Crystals that contain lithium: picking one by its minimum direct gap

Among 11 crystals that contain lithium, we want the one that reaches a minimum direct gap of 2.831 eV, within 0.200 eV. We compute the minimum direct gap with SCAN in VASP, one crystal after another. The geometry comes from another method: we relax each crystal structure with r2SCAN before computing anything else.

For each candidate, the mean atomic mass is already known. Here it is:

```
candidate	mean atomic mass (u)
Li2TaNbO6 (C2)	38.4
Li2GeF6 (P321)	22.3
LiHf2AlO6 (P4/mmm)	48.7
NaLiH2S2 (Pm)	16.0
CaLi2SiO4 (I-42m)	18.3
LiInS2 (I-42d)	46.5
CsLiMoS4 (F-43m)	52.0
Cs2LiLaI6 (Fm-3m)	117.3
NaLiTe2 (P6_3/mmc)	71.3
BaLi2Ta2O7 (I4/mmm)	52.1
RbLiSe (half-Heusler)	57.1
```

Earlier results for crystals that contain lithium show that those with a higher mean atomic mass mostly have a smaller minimum direct gap. We use that to pick which candidate to try.

The first candidate is NaLiTe2, which gives 0.421 eV.

Too low. We move to a lower mean atomic mass and take Li2TaNbO6, whose mean atomic mass is 38.4 u. It gives 4.166 eV.

A straight line through the last two results aims at a mean atomic mass near 50.1 u. So we run LiHf2AlO6, whose mean atomic mass of 48.7 u is the closest left, and get 0.733 eV.

If we draw a straight line through the last two points, the target sits near a mean atomic mass of 42.4 u. The closest remaining candidate is LiInS2, at 46.5 u, and it gives 2.674 eV.

Here we find it: this is the crystal we are after.